## Selection of crystals of space group P4/mmm that contain oxygen by density

Calculations with RPBE in SIESTA 5.4.2 are made, one candidate after another, to find which of 9 crystals of space group P4/mmm that contain oxygen reaches a density of 5.9 g/cm³ within 0.1 g/cm³.

The candidates, together with their known mean atomic mass, are as follows:

```
candidate,mean atomic mass (u)
Ca2AlAuO4,46.0
Ca2ScAuO4,48.3
Sr2TiSnO6,43.8
Ca2InAuO4,57.0
Na2TaNbO6,41.6
RbLaZr2O6,50.3
W2MoO9,50.6
TiCdSO2,44.9
TiPbSeO2,73.2
```

Among crystals of space group P4/mmm that contain oxygen, a higher mean atomic mass has generally gone together with a higher density in earlier results, and the search makes use of this.

1. Na2TaNbO6 is calculated first and gives 5.4 g/cm³.
2. Being too low, this result points to a crystal with a higher mean atomic mass. The choice falls on RbLaZr2O6 (50.3 u), which yields 5.6 g/cm³.
3. As the result falls short of the target, the next candidate should have a higher mean atomic mass. W2MoO9, with 50.6 u, gives 5.9 g/cm³.

The search thus ends with this crystal, whose value matches the target of 5.9 g/cm³ within the tolerance.